The question was at which biaxial strain in the (001) plane the mean nearest-neighbour distance of Si3Ge3SnC (Pm) would come to 2.220 Å, with a tolerance of 0.001 Å. Calculations with PBEsol in GPAW were used to answer it. Runs were limited to 0, +1, +2 and +3 %, and the answer was sought among these settings only.

The search began with a run at 0 % and a result of 2.204 Å. Because stretching a crystal usually moves its atoms apart, a value that was too low pointed towards +2 %. The run at +2 % gave 2.220 Å. This was close enough to the target, and we stopped the search at that point.